# Matching a required band gap among crystals of space group R-3

Of 15 crystals of space group R-3, one is sought whose band gap comes to 4.18 eV, within 0.20 eV. Each candidate is calculated in turn with PBEsol in VASP.

The table gives the formation energy of the candidates, known from earlier calculations.

| candidate | formation energy (eV/atom) |
|---|---|
| La4Al3GaO12 | -3.2898 |
| AlAgGe2O6 | -1.7772 |
| ZnSnF6 | -2.4267 |
| AlGa3O6 | -2.2493 |
| BaNi2P2O8 | -2.0939 |
| Li2TaSbO6 | -2.2764 |
| Ir3RuSe8 | -0.3355 |
| SiPbB2O6 | -2.3362 |
| PdPt3Se8 | -0.2585 |
| La4Zr3O12 | -3.5709 |
| CaMgGe2O6 | -2.3209 |
| Na2SnTeO6 | -1.5514 |
| Sc2TeO6 | -2.4560 |
| Sc3BiO6 | -2.9984 |
| FeCo3S8 | -0.5637 |

Earlier results for crystals of space group R-3 show that those with a higher formation energy mostly have a smaller band gap. This guides the choice among the candidates.

For the first candidate, FeCo3S8, the band gap comes out as 0.00 eV. The result is too low. A crystal with a lower formation energy follows, La4Al3GaO12 at -3.2898 eV/atom, and gives 4.13 eV. The result lies within the tolerance, so this crystal is the one sought. The search took two runs.